Finding the share of S replaced by P that gives MoTeS (sheet) a chosen gap between filled and empty levels

PBEsol calculations in VASP 6.6.1 are used to find the share of S replaced by P at which the gap between filled and empty levels of MoTeS (sheet) equals -0.002 eV to within 0.040 eV. Runs are available at 0, 8.33, 14.29 and 25 % and at no other settings.

We begin at 14.29 % and obtain 0.097 eV. This is too high. With a single run we cannot tell which direction to move, so a second run is made at 8.33 %. It gives 0.148 eV.

Drawing a straight line through the last two points puts the target near 25.9 %. We run the closest available setting, 25 %, and obtain 0.000 eV. With this result inside the tolerance, we stop after three runs.